Find the pressure that brings the isotopically pure lattice thermal conductivity at 300 K of ScAuSn (half-Heusler) to 12.46 W/(m K) within 0.06 W/(m K). Calculations use PBEsol in VASP. We may carry out runs at 0, 0.5, 1 and 1.5 GPa and at no intermediate or additional settings.

Starting at 1 GPa, the calculation gives 12.09 W/(m K). Since the result falls short of the target and one run gives no direction, we next try 1.5 GPa and obtain 12.48 W/(m K). This is within the tolerance of the target, so the search ends here.